**CdS (zinc blende): minimum direct gap against pressure**

Problem: find the pressure for which the minimum direct gap of CdS (zinc blende) equals 1.03 eV within a tolerance of 0.01 eV. Calculations use LDA in Elk. The geometries used here come from an earlier relaxation with PBEsol. Consider only 0, 2, 4 and 6 GPa, since runs at any other setting are not possible here.

The first run, at 2 GPa, gives 0.93 eV.

This is too low. One run does not show which direction raises the value, so a second run is made at 0 GPa. It gives 0.86 eV.

A straight line through the last two runs reaches the target at about 4.9 GPa. The nearest available setting is 4 GPa, which gives 0.98 eV.

A linear estimate based on the last two runs gives about 5.7 GPa. At 6 GPa, the nearest available setting, the result is 1.03 eV.

This meets the target of 1.03 eV within the tolerance. The search ends after four runs.

The runs described above are listed below in the order in which they were made.

| pressure (GPa) | minimum direct gap (eV) |
|---|---|
| 2 | 0.93 |
| 0 | 0.86 |
| 4 | 0.98 |
| 6 | 1.03 |